For LiNb2AlO6 (Pmm2), the task is to locate the pressure that gives a density of 4.48 g/cm³, with a tolerance of 0.02 g/cm³. The runs are done with MACE-MPA-0 in MACE 0.3.16. We cannot choose the setting freely, because runs are possible only at 0, 2, 4, 6 and 8 GPa.

We start at 0 GPa and obtain 4.31 g/cm³. Our current result is too low. We know from physics that pressure raises the density. This points to 4 GPa as the next setting, and the calculation gives 4.48 g/cm³. The result therefore meets the target of 4.48 g/cm³ within the tolerance, and we end the search.